Log: screening crystals that contain indium by band gap

I want to find which of 11 crystals that contain indium has a band gap of 0.65 eV, within 0.06 eV. I calculate the band gap for one candidate at a time with PBEsol in SIESTA. Geometries: relaxed earlier with r2SCAN, then kept fixed for these calculations.

The table below gives the mean atomic mass of each candidate, which I already had.

```
candidate	mean atomic mass (u)
InAs (wurtzite)	95
RbIn2MoF6 (Fm-3m)	53
AlGaIn2O6 (P-6m2)	42
In5CuSe8 (F-43m)	91
InAgSe2 (Amm2)	95
Sc2AlIn3N6 (P2/m)	45
In2NiCu2Ag3 (R3m)	92
NaInSnO4 (Pmc2_1)	46
MnIn2F4 (I4/mmm)	52
ScAl2InN4 (P4mm)	34
LaYIn2O6 (P3m1)	55
```

Among crystals that contain indium, a higher mean atomic mass has mostly gone with a smaller band gap in earlier results, so I let that guide the choice.

For RbIn2MoF6, the first candidate, the result is 0.00 eV.

Below target. Next candidate: ScAl2InN4, mean atomic mass 34 u, which is lower. It gives 0.62 eV.

That matches 0.65 eV within tolerance, so I have my crystal.